This search looks for the biaxial strain in the (001) plane that brings the density of WMoSb2P2 (Cm) to 8.877 g/cm³, with a tolerance of 0.020 g/cm³, using MACE-MPA-0 calculations run in MACE. We were able to run the calculations at -2.4, -1.2, 0, +1.2 and +2.4 %, and at no other settings.

Starting at +1.2 %, we obtain 8.985 g/cm³.
Because stretching a crystal usually lowers its density, a result that is too high tells us which side of the range to try next. We therefore choose +2.4 % and obtain 8.876 g/cm³.
This is within the tolerance, and the search ends with two runs in total.
If the runs are interpolated, 8.877 g/cm³ itself corresponds to roughly +2.39 %.